We search 14 crystals of space group R3m for an elastic constant C33 of 92.92 GPa, within 10.00 GPa, running GFN1-xTB in tblite 0.8.0 for one candidate at a time.

Earlier calculations give the following values of volume per atom for the candidates:

| candidate | volume per atom (Å³) |
|---|---|
| Al4GaP5 | 21.62 |
| SiGe4Sn5 | 28.46 |
| Ga6BiPO14 | 12.50 |
| VGa3O7 | 11.88 |
| Al4InP5 | 22.48 |
| HfTi3C3N | 10.10 |
| Ga4BAs5 | 22.13 |
| AlB4As4N | 12.78 |
| GaInP2 | 24.12 |
| Al7As5P2 | 21.54 |
| HfTi3CN3 | 9.78 |
| Si3Sn | 24.12 |
| Al2Ga5As6P | 23.15 |
| GaB4P2N3 | 9.67 |

Earlier results for crystals of space group R3m point to a trend. A larger volume per atom mostly comes with a lower elastic constant C33, so we pick candidates accordingly.

First up is GaB4P2N3, which gives 492.50 GPa. That result is too high, so a crystal with a larger volume per atom comes next: SiGe4Sn5, whose volume per atom is 28.46 Å³. It gives 96.43 GPa. The result is close enough to 92.92 GPa, so we have found the crystal we were after.